The task: find the biaxial strain in the (0001) plane that gives Ga3PO7 (R3m) a density of 4.51 g/cm³, within 0.01 g/cm³. We use PBE in VASP 6.6.1. Only the settings 0, +1, +2 and +3 % are available for a run, and the search stays within them.

The first run, at +3 %, gives 4.46 g/cm³. So far the value is too low. We know that stretching a crystal usually lowers its density. This points to +1 % as the next setting, and it yields 4.56 g/cm³.

Drawing a straight line through the last two results, we expect the target at about +2.0 %. The closest setting we can use is +2 %, which yields 4.51 g/cm³. The search ends here, since the result matches 4.51 g/cm³ within the tolerance.